### On the strain along [0001] under uniaxial stress needed for a given band gap in Y2SeO2 (P-3m1)

To find the strain along [0001] under uniaxial stress that brings the band gap of Y2SeO2 (P-3m1) to 2.13 eV within 0.01 eV, runs with PBEsol in SIESTA are made at several settings. Runs could be performed at -2, -1, 0, +1 and +2 % and at no other settings.

Starting at 0 %, the value obtained is 2.05 eV.

The value falls short of the target, and with only one run the direction is unknown. A second run at -1 % gives 2.13 eV. That result is within the tolerance, and no further runs were needed.